Among 11 films that contain indium, I searched for one with a surface energy of 1.75 J/m², to within 0.05 J/m², calculating candidates one by one with PET-OMat-S+D3(BJ) in UPET.

I list the mean nearest-neighbour distance of each candidate here, as known from earlier calculations.

```json
[
  {"candidate": "GaInN2(010)", "crystal structure": "Pmc2_1", "film": "17.5 Å", "mean nearest-neighbour distance (Å)": 1.9984},
  {"candidate": "GaInP2(100)", "crystal structure": "Pmn2_1", "film": "6.0 Å", "mean nearest-neighbour distance (Å)": 2.3963},
  {"candidate": "GaInAs2(11-20)", "crystal structure": "P3m1", "film": "4.1 Å", "mean nearest-neighbour distance (Å)": 2.4768},
  {"candidate": "AlIn2AsP2(100)", "crystal structure": "Imm2", "film": "6.2 Å", "mean nearest-neighbour distance (Å)": 2.4386},
  {"candidate": "AlGaIn3As5(010)", "crystal structure": "Cm", "film": "4.2 Å", "mean nearest-neighbour distance (Å)": 2.4902},
  {"candidate": "GaInSbAs(11-20)", "crystal structure": "R3m", "film": "6.5 Å", "mean nearest-neighbour distance (Å)": 2.5583},
  {"candidate": "Sc4InN5(110)", "crystal structure": "I4/mmm", "film": "9.1 Å", "mean nearest-neighbour distance (Å)": 2.1976},
  {"candidate": "ScInN2(100)", "crystal structure": "C2/m", "film": "14.5 Å", "mean nearest-neighbour distance (Å)": 2.2091},
  {"candidate": "YSc3InN5(110)", "crystal structure": "I4mm", "film": "9.2 Å", "mean nearest-neighbour distance (Å)": 2.2166},
  {"candidate": "InCuSe2(110)", "crystal structure": "I-42d", "film": "6.2 Å", "mean nearest-neighbour distance (Å)": 2.4219},
  {"candidate": "AlIn4As5(100)", "crystal structure": "I-4m2", "film": "8.5 Å", "mean nearest-neighbour distance (Å)": 2.5872}
]
```

The choice is guided by earlier results for films that contain indium, where a larger mean nearest-neighbour distance has mostly come with a lower surface energy.

I start with AlIn4As5(100), which gives 0.70 J/m². That is too low, so I take a crystal with a smaller mean nearest-neighbour distance: YSc3InN5(110), with 2.2166 Å. It gives 1.37 J/m². The last two results define a straight line that reaches the target at a mean nearest-neighbour distance of about 2.0064 Å. Of the candidates not yet calculated, GaInN2(010) (1.9984 Å) is closest, and its result is 1.73 J/m². That matches the target of 1.75 J/m², so the search ends here after three runs.